Tuning the longitudinal speed of sound of Hf (hcp) through the pressure

Using PBEsol in VASP, we seek the pressure for which the longitudinal speed of sound of Hf (hcp) comes to 3.78 km/s, allowing a tolerance of 0.01 km/s. Because the runs could be performed only at 0, 1.5, 3, 4.5 and 6 GPa, the search for the wanted value is restricted to these settings.

The search opens with a run at 6 GPa, which gives 3.84 km/s. With the first run at a limit of the range and its value too high, the search could move in one direction only. It turned next to 3 GPa, and the result was 3.78 km/s. The value is therefore acceptable, and the search concludes after two runs in total.